Which of the crystals that contain magnesium meets a target maximum zone-centre phonon frequency without LO shift

We look for the crystal among 11 crystals that contain magnesium whose maximum zone-centre phonon frequency without LO shift is 233.5 cm⁻¹, within 10.0 cm⁻¹, and calculate the maximum zone-centre phonon frequency without LO shift of one candidate at a time with r2SCAN in the unnamed code. The following table reports the bulk modulus of each candidate as known from earlier calculations.

| candidate | bulk modulus (GPa) |
|---|---|
| MgZnO2 (P-4m2) | 137 |
| Mg2GaAgSe4 (I-42m) | 53 |
| MgO (zinc blende) | 126 |
| MgO (P4_2/mnm) | 117 |
| Mg2SiGeO6 (R3) | 199 |
| MgZnSe2 (P3m1) | 56 |
| Y3MgN (Pm-3m) | 75 |
| MgIn2O4 (spinel) | 148 |
| Mg7ZnSe8 (Cmmm) | 68 |
| Mg3ZnO4 (Pm-3m) | 173 |
| CaMgGe (half-Heusler) | 45 |

For crystals that contain magnesium, earlier results link a higher bulk modulus to a higher maximum zone-centre phonon frequency without LO shift in most cases, and the search relies on this link.

The search starts with MgO (P4_2/mnm), whose maximum zone-centre phonon frequency without LO shift comes out at 625.5 cm⁻¹. To bring the result down, the next candidate is CaMgGe, whose bulk modulus of 45 GPa is lower. It gives 228.2 cm⁻¹. This matches the target of 233.5 cm⁻¹, and the search stops after two runs.